## Finding a wanted elastic constant C44 among crystals of two elements

In this section I look among 13 crystals of two elements for one whose elastic constant C44 is 110 GPa, to within 3 GPa. Each candidate was calculated in turn with SevenNet-l3i5, using SevenNet.

I begin with the volume per atom of the candidates, known from earlier calculations and given in the table below.

```
candidate            volume per atom (Å³)
InSe (rock salt)                    26.14
SnO2 (P3_221)                       18.01
MoN (wurtzite)                      12.05
SiGe (NiAs type)                    18.22
Li11Co2 (I-43m)                     16.47
AlN (wurtzite)                      10.63
TiO2 (P6_222)                       20.21
MnPt (P4/mmm)                       15.21
CuCl (wurtzite)                     19.69
TaO2 (Pa-3)                         10.96
AuPt7 (Fm-3m)                       15.96
CaAl2 (cubic Laves)                 21.50
NbCu (R-3m)                         15.85
```

Among crystals of two elements, a larger volume per atom has mostly gone together with a lower elastic constant C44 in earlier results, and I let this guide my choice.

I began with TaO2, for which the elastic constant C44 comes out as 17 GPa. As the value is too low, I went on to AlN, whose volume per atom of 10.63 Å³ is smaller. The calculation gives 110 GPa. This crystal is the one sought, and two runs were enough to find it.